The aim was to find which of 14 crystals of three elements had a mean nearest-neighbour distance of 2.9147 Å, within 0.0500 Å. The mean nearest-neighbour distance was calculated for one candidate at a time with PET-OMat-S in UPET.

Each candidate's mean atomic mass, known beforehand, is given in the table below.

| candidate | structure | mean atomic mass (u) |
|---|---|---|
| Al3NiRu2 | Cmmm | 56.96 |
| Cd5TeS4 | I-4m2 | 81.79 |
| GaPO4 | I-4 | 27.45 |
| Cs4Ge3S3 | Fmm2 | 84.57 |
| MnFeBi | P-62m | 106.59 |
| LaNi2Si3 | P6/mmm | 56.76 |
| Ta3VB4 | Pm | 79.63 |
| CuPtIr | P3m1 | 150.28 |
| CsLiCl2 | P4/nmm | 52.69 |
| Y3ZrN4 | Cmmm | 51.75 |
| Sc2GeTe4 | Cccm | 96.13 |
| Mo5SiB2 | I4/mcm | 66.18 |
| ScPO4 | I4_1/amd | 23.32 |
| Fe5B2P | I4/mcm | 41.48 |

The choice was guided by earlier results for crystals of three elements, in which a higher mean atomic mass mostly went with a larger mean nearest-neighbour distance.

The calculation for Al3NiRu2, taken first, gave 2.5412 Å. Being too low, the result pointed to a higher mean atomic mass. Cs4Ge3S3 (84.57 u) was calculated next and gave 2.8594 Å. By a straight line through the last two points, the target lay at a mean atomic mass of about 89.37 u. Among the remaining candidates Sc2GeTe4 was nearest (96.13 u) and gave 2.9187 Å. This crystal met the target within the tolerance, so the search ended here.